Here is a search problem. Which of these 13 crystals that contain lead has a maximum zone-centre phonon frequency without LO shift of 353 cm⁻¹ to within 10 cm⁻¹? We answer it with SIESTA 5.4.2 at the PBEsol level, one candidate after another. From earlier calculations we already know the mean nearest-neighbour distance of every candidate:

```
candidate                  mean nearest-neighbour distance (Å)
Mg2Pb (antifluorite)                                     2.970
Pb2TeSe (P4/mmm)                                         3.159
MgPb (WC type)                                           3.252
PbTiO3 (cubic perovskite)                                2.128
La3Pb (Cu3Au type)                                       3.556
Rb2CdPbCl6 (P4/mmm)                                      2.821
K2PbClF6 (Fm-3m)                                         2.412
ZnPbTe2 (R-3m)                                           2.977
SrZr2PbO6 (Fm-3m)                                        2.241
Rb2PbClF6 (Fm-3m)                                        2.420
Na2PbClF6 (Fm-3m)                                        2.403
ZnPbSe2 (P6_3mc)                                         2.588
TaPbS2 (P6_3/mmc)                                        2.576
```

Earlier results for crystals that contain lead show that those with a larger mean nearest-neighbour distance mostly have a lower maximum zone-centre phonon frequency without LO shift. We use this to guide the choice. As a first try we take ZnPbSe2. The calculated maximum zone-centre phonon frequency without LO shift is 213 cm⁻¹. Being below the target, the result points to a smaller mean nearest-neighbour distance. For SrZr2PbO6 (mean nearest-neighbour distance 2.241 Å), the calculation gave 848 cm⁻¹. From the last two results, a straight line points to a mean nearest-neighbour distance of about 2.511 Å. Among those left, TaPbS2 is closest with 2.576 Å. The calculation gives 397 cm⁻¹. The search ends without finding a suitable crystal. By our rule and the values computed so far, the mean nearest-neighbour distance should lie between 2.576 Å and 2.588 Å, yet none of the remaining candidates falls there. The closest result was for TaPbS2, which gave 397 cm⁻¹.